The task is to find, among 12 crystals of four elements, a crystal whose effective electron mass is 0.18 mₑ within 0.02 mₑ. Each candidate is computed in turn with r2SCAN in VASP. Here are the candidates together with their band gap, taken from earlier calculations.

| candidate | structure | band gap (eV) |
|---|---|---|
| MgZnMo2O8 | P2 | 2.7 |
| Al2GaSb2As | Imm2 | 0.8 |
| Li2NbSbO6 | P4/m | 2.2 |
| ZnCd3HgSe5 | Cc | 0.7 |
| Zn5Hg2Te6Se | Imm2 | 0.8 |
| Mg2SiGeAs4 | I-4 | 1.5 |
| BaSrCl2F2 | Imma | 6.2 |
| Mg2Zn5CdO8 | Cm | 1.3 |
| ZnCd5SeS5 | P2 | 1.5 |
| Cs2NaAlF6 | Fm-3m | 8.0 |
| La2YAlO6 | P4/mmm | 2.3 |
| Ga2In2AsP3 | Pm | 0.7 |

Here we rely on earlier results for crystals of four elements, in which a larger band gap mostly goes together with a larger effective electron mass.

A first calculation on ZnCd3HgSe5 returns 0.07 mₑ. As the value falls short of the target, the next candidate should have a larger band gap. This is Mg2Zn5CdO8, at 1.3 eV, which gives 0.24 mₑ. To bring the result down, the search picks a crystal with a smaller band gap: Al2GaSb2As (0.8 eV). It gives 0.17 mₑ. That result matches the target of 0.18 mₑ, and the search stops after three runs.